We searched 12 crystals that contain lead for one with a formation energy of −1.1353 eV/atom, to within 0.1000 eV/atom. Candidates were calculated one after the other with r2SCAN in GPAW.

We list below the mean atomic mass of all candidates, which is known beforehand.

```
candidate	structure	mean atomic mass (u)
Cd2Pb6Se5S3	Pm	122.4
Pb6TeSe3S2	P2	139.3
BaPbO3	Imma	78.5
Cd2Pb	antifluorite	144.0
Mn3Pb	P4mm	93.0
HgPb2Te3	P-3m1	166.3
BaTi2PbO6	P4/mmm	53.6
Pb2SO	Pmma	115.6
Ba2TiPbO6	Fm-3m	62.6
NbPbS2	P6_3/mmc	91.1
RuPbO3	I4/mcm	71.3
Si3Sn4Pb9	P3m1	151.5
```

For crystals that contain lead, earlier results indicate that the formation energy is mostly higher where the mean atomic mass is higher. The choice of candidates follows this trend.

A first calculation for Cd2Pb6Se5S3 gives −0.6589 eV/atom. This is above the target, so we turned to Pb2SO, whose mean atomic mass of 115.6 u is lower. Its result is −0.6948 eV/atom. Too high a value calls for a lower mean atomic mass. The next candidate is Mn3Pb, at 93.0 u, and it gives 0.1412 eV/atom. Here the rule of thumb does not hold: Mn3Pb moves the result away from the target. Other factors besides the mean atomic mass evidently matter, and the search continues. Since the result is too high, we moved to a lower mean atomic mass and calculated BaTi2PbO6 (53.6 u), obtaining −2.9311 eV/atom. From the last two results, a straight line suggests a mean atomic mass of about 76.6 u. The nearest candidate still available is BaPbO3, with 78.5 u, and its result is −1.9192 eV/atom. A straight line through the last two results puts the target at a mean atomic mass of about 97.8 u. Of the candidates left, NbPbS2 comes nearest (91.1 u), and it gives −1.0791 eV/atom. With this result, the crystal is identified after six runs.